# Search for a target effective hole mass among crystals that contain nitrogen

To find which of 10 crystals that contain nitrogen had an effective hole mass of 0.361 mₑ (tolerance 0.060 mₑ), I calculated the effective hole mass candidate by candidate using VASP with r2SCAN+D4.

I started from the minimum direct gap values that earlier calculations had produced for the candidates:

| candidate | structure | minimum direct gap (eV) |
|---|---|---|
| Al2Ga3N5 | R3m | 2.8 |
| KN3 | R-3m | 5.0 |
| GaBN2 | P-4m2 | 4.0 |
| ZnSiN2 | R3m | 1.2 |
| AgNO2 | Imm2 | 1.7 |
| CsCN | Amm2 | 5.7 |
| GaN | zinc blende | 2.2 |
| Al4PN3 | Cm | 0.9 |
| GaB7N8 | Imm2 | 2.2 |
| Zn2IN | P3m1 | 0.6 |

Among crystals that contain nitrogen, earlier results showed minimum direct gap and effective hole mass mostly rising together: a larger minimum direct gap usually meant a larger effective hole mass. This guided the choice.

The search began with Al2Ga3N5, for which I got 0.584 mₑ. Since the value was too high, I went for GaN, with a smaller minimum direct gap of 2.2 eV. It came out at 0.383 mₑ. That was within the tolerance of the target, so this crystal was the one I was looking for.